At which strain along [0001] under uniaxial stress does the uniaxial stress of ZnS (wurtzite) reach 1.07 GPa, within 0.10 GPa? This section answers the question with PET-OMat-S calculations in UPET. Calculations are available only at -1, -0.5, +0.5 and +1 %.

The first run, at +0.5 %, gives 0.54 GPa.

So far the value is too low. It is known that more stretching needs more tensile stress. The next run accordingly used +1 % and obtained 1.13 GPa.

The result is close enough to 1.07 GPa to lie within the tolerance, so the search stops here.

The runs, interpolated, suggest that exactly 1.07 GPa corresponds to about +0.949 %.